The aim is a film height of 12.01 Å for Ca2FeClO3 (single layer), within 0.02 Å, by changing the biaxial strain in its plane. Each setting was calculated with SevenNet-0, using SevenNet. Since the calculations can only be done at -2, -1, 0, +1 and +2 %, the question really comes down to which of these settings gets closest.

The first run, at 0 %, gives 11.77 Å. Since the result falls short and one run says nothing about the direction, the next step is simply a test at -1 %. That gives 11.88 Å.

From the last two runs, a linear estimate gives about -2.2 %. Taking the nearest available setting, -2 %, the result is 12.00 Å. That is within the tolerance, so the search stops here.